## Finding a target electron–phonon coupling constant among crystals of two elements

The search covers 10 crystals of two elements. Target: an electron–phonon coupling constant of 0.628, within 0.020. Each run is one PBEsol calculation in ABINIT for one candidate. From earlier calculations, the Drude plasma energy of each candidate is known:

| candidate | structure | Drude plasma energy (eV) |
|---|---|---|
| NbH2 | fluorite | 6.006 |
| TaW | CsCl type | 8.210 |
| HfH2 | I4/mmm | 4.049 |
| ScB2 | P6/mmm | 5.669 |
| TaMo | CsCl type | 8.183 |
| AlCo | CsCl type | 4.054 |
| ZrH2 | I4/mmm | 3.753 |
| TaV | CsCl type | 8.394 |
| LiAl | Fd-3m | 3.038 |
| TiN | rock salt | 7.920 |

Earlier results for crystals of two elements give a useful rule. A higher Drude plasma energy mostly comes with a larger electron–phonon coupling constant. So the Drude plasma energy guides the choice. The first candidate is HfH2. Its electron–phonon coupling constant comes out at 0.194. This is too low. So the next crystal should have a higher Drude plasma energy. We take NbH2, with Drude plasma energy 6.006 eV. It gives 0.416. A straight line through the last two results reaches the target at a Drude plasma energy near 7.875 eV. The closest candidate still left is TiN (7.920 eV), which gives 0.626. This crystal meets the target of 0.628. The search ends after three runs.